I looked for the pressure that gives SiGeO4 (P2_12_12) a band gap of 3.265 eV, allowing 0.020 eV either way. The calculations use PBE in GPAW. The available runs cover 0, 2, 4 and 8 GPa and nothing in between.

The run at 0 GPa comes out at 2.849 eV. My first run used a setting at one end of the available range, and the value came out too low. That left only the settings on one side. I ran 2 GPa next, and it gave 2.953 eV.

A linear estimate gives about 8.0 GPa. The nearest available setting is 8 GPa, and there the value is 3.251 eV. This lies close enough to the target of 3.265 eV, and I stopped after three runs.